For FeHO2 (Pnma) I look for the biaxial strain in the (010) plane at which the effective electron mass comes to 2.458 mₑ, within 0.004 mₑ, using PBE calculations in GPAW. I can only run the calculation at 0, +1, +2 and +3 %, so I will restrict the search to these settings.

The first run, at +3 %, gives 2.255 mₑ.

My first run used a setting at one end of the range, and the value came out too low. That leaves settings on one side only, so I try +1 % next, which gives 2.457 mₑ.

That meets the target 2.458 mₑ within the tolerance, and I stop.